### Which biaxial strain in the (100) plane gives Zn2SeS (P-4m2) the wanted mean nearest-neighbour distance

PBEsol calculations in VASP are used to find the biaxial strain in the (100) plane that gives Zn2SeS (P-4m2) a mean nearest-neighbour distance of 2.387 Å. A result within 0.002 Å counts as a match. The choice of setting is limited to -1.5, 0, +1.5 and +3 %.

The first calculation is done at 0 %. It gives 2.360 Å. A value that is too low calls for a change of setting. It is known that stretching a crystal usually moves its atoms apart. This points to +1.5 %. With +1.5 %, the value is 2.372 Å. The next setting comes from a straight line through the last two runs, which gives about +3.4 %. The nearest available choice is +3 %. The run there gives 2.386 Å. That is within the allowed distance from 2.387 Å. The search is complete.